The task is to find the biaxial strain in the (100) plane that gives LuYSi2O7 (C2/m) a band gap of 5.46 eV. The result may differ from the target by 0.01 eV. Each run uses r2SCAN in VASP 6.6.1. The available settings are limited to -1.5, -1, -0.5 and 0 %.

At 0 %, the first run gives 5.34 eV. The first run was made at a setting at one end of the range, and its value was too low, so only settings on one side remain. The next run therefore uses -1 %, which gives 5.44 eV. The last step went the right way but not far enough. The next run is at -1.5 %, further on. It gives 5.49 eV. Settings -1.5 % and -1 % sit next to each other in the range. Their results bracket the target of 5.46 eV. Yet both are outside the tolerance. We report -1 % as the closest, with 5.44 eV. A linear estimate between them gives about -1.20 %.